# Matching a required Young's modulus within a set of crystals of space group P-6

Calculations with PET-OMat-S in UPET 0.3.1 are used to find, among 12 crystals of space group P-6, one whose Young's modulus equals 390 GPa within 10 GPa. One candidate is calculated at a time. Each candidate's mean nearest-neighbour distance has already been calculated. The values are given in the table below.

```json
[
  {"candidate": "Zr3Co3SiGe2", "mean nearest-neighbour distance (Å)": 2.54},
  {"candidate": "TiTa2Nb2WN6", "mean nearest-neighbour distance (Å)": 2.07},
  {"candidate": "Ti3Co3SiGe2", "mean nearest-neighbour distance (Å)": 2.42},
  {"candidate": "CdW6SnSe6", "mean nearest-neighbour distance (Å)": 2.73},
  {"candidate": "Hf3Co3SiGe2", "mean nearest-neighbour distance (Å)": 2.52},
  {"candidate": "Fe6SiGeSn", "mean nearest-neighbour distance (Å)": 2.41},
  {"candidate": "TaNb2Cr3C6", "mean nearest-neighbour distance (Å)": 1.98},
  {"candidate": "Fe6AsP2", "mean nearest-neighbour distance (Å)": 2.27},
  {"candidate": "HfMoN2", "mean nearest-neighbour distance (Å)": 2.10},
  {"candidate": "Hf3Ru3BiAsP", "mean nearest-neighbour distance (Å)": 2.57},
  {"candidate": "Ni6SiGe2", "mean nearest-neighbour distance (Å)": 2.36},
  {"candidate": "Lu3Mn3Ga2Si", "mean nearest-neighbour distance (Å)": 2.70}
]
```

For crystals of space group P-6, earlier results indicate that mean nearest-neighbour distance and Young's modulus mostly move in opposite directions. Candidates with a larger mean nearest-neighbour distance are therefore expected to have a lower Young's modulus.

The search starts with Hf3Co3SiGe2, which gives 204 GPa. This result is too low. A crystal with a smaller mean nearest-neighbour distance is therefore next. This is TiTa2Nb2WN6, with a mean nearest-neighbour distance of 2.07 Å. It gives 395 GPa. This value lies within the tolerance, which identifies the crystal sought. The search stops after two runs.